## Ionisation energy of Zn2CdHgS4 (P3m1) as a function of thickness of a film with (11-20) faces

This search varies the thickness of a film with (11-20) faces for Zn2CdHgS4 (P3m1). The target is an ionisation energy of 6.01 eV, give or take 0.02 eV. The calculations use r2SCAN in the unnamed code. Before these calculations, the structures had been relaxed with PBEsol. Calculations can be done for 3.9, 5.9, 7.9 and 9.8 Å and for no other setting.

The first run, at 3.9 Å, gives 6.34 eV. The first run sat at the edge of the available settings. Its value came out too high. All remaining candidates lie on one side, and 5.9 Å is next. It yields 6.22 eV. The last change was in the right direction. It was too small, so 7.9 Å comes next. It yields 6.19 eV. The value moved toward the target but did not reach it. A run further on, at 9.8 Å, gives 6.01 eV. The tolerance is met, so the search ends. It took four runs in total.